**Target mean nearest-neighbour distance of HfC (rock salt): scan over thickness of a film with (001) faces**

Calculations with PBE in Quantum ESPRESSO were run for HfC (rock salt) to find the thickness of a film with (001) faces giving a mean nearest-neighbour distance of 2.2782 Å, within 0.0007 Å. Calculations were possible only at 7, 11.6, 16.3 and 20.9 Å, so the search was restricted to these settings.

Starting at 20.9 Å, the calculation returned 2.2911 Å. The opening run sat at one end of the range of settings, and its result was too high. That left settings on one side only, and the run at 16.3 Å that followed gave 2.2862 Å.

The last step went the right way but not far enough, so the next run was made further on, at 7 Å. It gave 2.2777 Å. This was within the tolerance, and the search ended there.